Using UPET and PET-OMat-S, we sought the biaxial strain in the (0001) plane at which the density of Ta3NbV2N6 (P321) comes to 10.58 g/cm³, with a tolerance of 0.02 g/cm³. No setting other than -1.6, -0.8, 0, +0.8 and +1.6 % can be run.

A first calculation at +0.8 % yields 10.35 g/cm³.

So far the result is too low, and stretching a crystal usually lowers its density. The search therefore moves to −0.8 %, with 10.59 g/cm³.

This lies close enough to the target of 10.58 g/cm³, and the search is complete after two runs.